This page tracks a search through 14 crystals that contain silicon for a formation energy of -0.4479 eV/atom within 0.0300 eV/atom, with each candidate calculated separately in the unnamed code at the PBE level. We start from the volume per atom of each candidate, which earlier calculations provide, as shown in the following table.

```
candidate    structure  volume per atom (Å³)
SiSn3              R3m                32.250
CaSi2             R-3m                21.964
CoNiSi4           Imma                13.001
Ti4PdPt3Si8         Pm                15.819
Si2Sn             C2/m                25.000
Mo2SiGe           P2_1                15.063
Ti6Si2B          P-62m                14.707
Hf3Si3N8          Imm2                11.742
Si9Ge5             R3m                21.522
Ti3Ni3SiGe2      P-62m                13.724
LuMnCoSi2        I-4m2                14.754
BaLi2Si4          Ima2                23.259
TiNbSi4           F222                14.466
Pt4SiGe3            R3                16.328
```

The choice is guided by a pattern seen in earlier results for crystals that contain silicon: a larger volume per atom mostly comes with a higher formation energy.

Starting with Si9Ge5, the formation energy is 0.0205 eV/atom.

That is too high, so a crystal with a smaller volume per atom is next: CoNiSi4, whose volume per atom is 13.001 Å³. It gives -0.4476 eV/atom.

This crystal therefore fulfils the search, which ends after two runs.